**A target mean nearest-neighbour distance among crystals that contain germanium**

Which of 12 crystals that contain germanium has a mean nearest-neighbour distance of 2.31 Å, within 0.03 Å? To answer this, candidates are calculated one after another with rSCAN in VASP 6.6.1. The mean atomic mass is already known for each candidate and is listed in the table below.

```
candidate,mean atomic mass (u)
CdGeO3 (R-3c),47
CoNi2PtSi2Ge2 (Pm),72
Si7Ge (Pmm2),34
Pd3Ir3Si2Ge (P-6),114
KAlGeO4 (P31c),29
Si3GeC2 (Cm),30
SiGe (Pmma),50
GeSe (CsCl type),76
LaIrGe3 (I4mm),110
Si4Ge7Sn5 (P3m1),76
TaAlGe2O6 (P4/mmm),45
ZrGeO4 (Cmmm),38
```

Earlier results for crystals that contain germanium show that those with a higher mean atomic mass mostly have a larger mean nearest-neighbour distance. This was used to guide the choice of the next candidate.

For the first candidate, Si3GeC2, the result is 1.98 Å. The result is below the target, so we choose a crystal with a higher mean atomic mass, namely CdGeO3 (47 u). It gives 1.97 Å. Contrary to the rule of thumb, the result for CdGeO3 is further from the target. This means the mean atomic mass is not all that counts, and another candidate is needed. Since the value is too low, the next candidate is Si4Ge7Sn5, with a higher mean atomic mass of 76 u. Its result is 2.50 Å. A straight line through the last two results puts the target at a mean atomic mass of about 66 u. Of the remaining candidates, CoNi2PtSi2Ge2 comes nearest (72 u), and it gives 2.31 Å. This is within the tolerance, and the search ended after four runs with this crystal.